This part of the data set asks which of 12 crystals of space group P-4m2 has a minimum optical phonon frequency of 142.8 cm⁻¹, within 4.0 cm⁻¹. The minimum optical phonon frequency is calculated for one candidate at a time with PET-OMAD-S in UPET.

The table below lists the mean nearest-neighbour distance of each candidate, taken from earlier calculations.

| candidate | mean nearest-neighbour distance (Å) |
|---|---|
| Ga2PN | 2.096 |
| CdHgS2 | 2.528 |
| Ga2SbN | 2.190 |
| Ga6BiSb5 | 2.655 |
| InB3P4 | 2.050 |
| RbTiCuN2 | 2.187 |
| Ga3AlN4 | 1.928 |
| Ga2AsN | 2.132 |
| MgCdTe2 | 2.793 |
| Si3C | 2.052 |
| La2Pd3Pt3 | 2.926 |
| HfSiGe2 | 2.455 |

Among crystals of space group P-4m2, earlier results suggest that the minimum optical phonon frequency mostly falls as the mean nearest-neighbour distance rises. The search uses this to choose the next candidate. First, RbTiCuN2 is calculated. Its minimum optical phonon frequency is 63.8 cm⁻¹. The last result is too low, so a crystal with a smaller mean nearest-neighbour distance is next: Ga3AlN4, whose mean nearest-neighbour distance is 1.928 Å. It gives 144.2 cm⁻¹. This crystal meets the target of 142.8 cm⁻¹, which ends the search.